We have 10 crystals of space group R3m. We want one with a transverse speed of sound of 1.76 km/s, give or take 0.05 km/s. Each candidate is calculated in turn, using MACE-MPA-0+D3(BJ) in MACE.

We already know the mean nearest-neighbour distance of every candidate from earlier calculations. Here they are.

\begin{tabular}{lr}
\hline
candidate & mean nearest-neighbour distance (Å) \\
\hline
Sc2Zn2CdO6 & 2.03 \\
NbAu3Te3Se & 2.60 \\
AlGaIn3Sb5 & 2.72 \\
Zn3Cd2Se2S3 & 2.41 \\
NbAg3Te3Se & 2.62 \\
Zn2Cd2Te3Se & 2.66 \\
Li4GaIn3Se8 & 2.46 \\
Al5As3P2 & 2.40 \\
GaInSb2 & 2.70 \\
Zn2Be3Cd2Se7 & 2.33 \\
\hline
\end{tabular}

Among crystals of space group R3m, a larger mean nearest-neighbour distance mostly goes with a lower transverse speed of sound. This guides our choice.

The first candidate is NbAu3Te3Se. Its transverse speed of sound comes out at 1.30 km/s. With the result below the target, the search moved to Li4GaIn3Se8, whose mean nearest-neighbour distance is smaller at 2.46 Å, and obtained 1.75 km/s. This crystal is the one we were looking for.